Tuning the strain normal to the plane of TiWO5 (Amm2) by biaxial strain in the (001) plane

For TiWO5 (Amm2), the biaxial strain in the (001) plane is varied until the strain normal to the plane is within 0.20 % of −1.51 %. The runs use r2SCAN in VASP. The available settings are limited to -2.4, -1.2, +1.2 and +2.4 %.

The first run, at +1.2 %, gives −0.75 %.
The next run uses +2.4 % and gives −1.42 %. It was chosen because the value so far is too high and a crystal that is stretched in a plane usually gets thinner across it.
The result lies close enough to the target of −1.51 %, so no further run is needed.